Target: an elastic constant C11 of 202.8 GPa for TiAl3 (I4/mmm), within 2.0 GPa. To get there, the pressure is changed and each run is calculated in UPET 0.3.1 with PET-OMAD-S. Runs can be done only at 0, 1.5, 3 and 6 GPa.

Run 1, at 6 GPa, yields 218.0 GPa. Too high on the first run, which already used an extreme setting. The remaining choices all lie on one side. Trying 1.5 GPa: 195.6 GPa. A straight line through the last two runs reaches the target at about 2.9 GPa. The nearest available setting is 3 GPa, which gives 203.8 GPa. Close enough to 202.8 GPa. Stopped after three runs.